Search over biaxial strain in the (0001) plane for a prescribed volume per atom of ScAlN2 (R-3m)

Using UPET with PET-OMAD-S+D3(BJ), we determined which biaxial strain in the (0001) plane brings the volume per atom of ScAlN2 (R-3m) to 9.37 Å³, allowing a deviation of 0.02 Å³. Runs are available at -1.6, -0.8, 0, +0.8 and +1.6 % and at no other settings.

Starting at 0 %, we obtain 9.50 Å³.

Because stretching a crystal usually gives it more volume, a result that is too high points towards -0.8 %. The calculation at that setting gives 9.38 Å³. As this falls within the tolerance, the search stops, having taken two runs in total.